We searched 12 crystals of the NiAs type for one with a shear modulus of 25.52 GPa, to within 1.00 GPa. Candidates were calculated one after the other with PET-OMAD-S in UPET. From earlier calculations, the mean nearest-neighbour distance of each candidate is known. We list these values here.

<table>
<tr><th>candidate</th><th>mean nearest-neighbour distance (Å)</th></tr>
<tr><td>CdS</td><td>2.7162</td></tr>
<tr><td>AlP</td><td>2.5143</td></tr>
<tr><td>ScSe</td><td>2.7140</td></tr>
<tr><td>PdTe</td><td>2.7876</td></tr>
<tr><td>BiSb</td><td>3.1693</td></tr>
<tr><td>AlSb</td><td>2.8489</td></tr>
<tr><td>CdAs</td><td>2.8163</td></tr>
<tr><td>InP</td><td>2.7500</td></tr>
<tr><td>GeTe</td><td>2.9705</td></tr>
<tr><td>ScTe</td><td>2.9077</td></tr>
<tr><td>AlAg</td><td>2.7711</td></tr>
<tr><td>CoSb</td><td>2.5552</td></tr>
</table>

Earlier results for crystals of the NiAs type show that those with a larger mean nearest-neighbour distance mostly have a lower shear modulus. We use this to guide the choice of candidates.

1. A first calculation for AlP gives 39.25 GPa.
2. This is above the target, so we turned to ScSe, whose mean nearest-neighbour distance of 2.7140 Å is larger. Its result is 40.77 GPa.
3. The rule of thumb fails for ScSe, whose result lies further from the target. The mean nearest-neighbour distance alone does not determine the outcome, so we proceed with further candidates. Since the result is too high, we moved to a larger mean nearest-neighbour distance and calculated ScTe (2.9077 Å), obtaining 26.04 GPa.

This crystal therefore meets the requirement, and no further candidates need to be calculated.